At which biaxial strain in the (010) plane does the strain normal to the plane of MgZnO2 (Cm) reach 1.3 %, within 0.1 %? Calculations with rigid-ion Morse in LAMMPS answer this. The available runs use -1, -0.5, +0.5 and +1 %, and nothing lies in between.

At −0.5 %, the first calculation yields 0.6 %.

The current result is too low. Since a crystal that is stretched in a plane usually gets thinner across it, the next run moves to −1 %, which gives 1.3 %.

The search ends here, since the result matches 1.3 % within the tolerance.